We look among 12 crystals that contain lutetium for one whose band gap is 3.7 eV, to within 0.2 eV. Each candidate is calculated separately with r2SCAN in VASP 6.6.1. Known mean nearest-neighbour distances of the candidates, from earlier calculations:

| candidate | structure | mean nearest-neighbour distance (Å) |
|---|---|---|
| LuAlO3 | P6_3/mmc | 1.925 |
| LaLu2ScS6 | Pmn2_1 | 2.641 |
| LuGaO3 | C2/m | 2.000 |
| LuNi2Si2 | I4/mmm | 2.417 |
| LuYO3 | R-3c | 2.167 |
| LuAl2GaO6 | R3 | 1.918 |
| Lu2Ti2O7 | Fd-3m | 2.005 |
| CsLuCdSe3 | Cmcm | 2.829 |
| LuTaO4 | C2/m | 1.964 |
| Ca2LuRuO6 | C2/m | 2.053 |
| LuYIn6 | P4/mmm | 3.231 |
| LuHfNO2 | Pmma | 2.072 |

In earlier results for crystals that contain lutetium, mean nearest-neighbour distance and band gap mostly move in opposite directions: a larger mean nearest-neighbour distance, a smaller band gap. That tells us where to look. We start with Lu2Ti2O7, which gives 3.1 eV. Below target. Next is LuAl2GaO6, with a smaller mean nearest-neighbour distance of 1.918 Å. Result: 4.7 eV. Join the last two results with a straight line and the target falls at a mean nearest-neighbour distance near 1.972 Å. We take LuTaO4, with 1.964 Å, and get 4.3 eV. The result is above the target, so we move to a larger mean nearest-neighbour distance. LuGaO3 has 2.000 Å and gives 3.8 eV. That settles it. This crystal is the one looked for.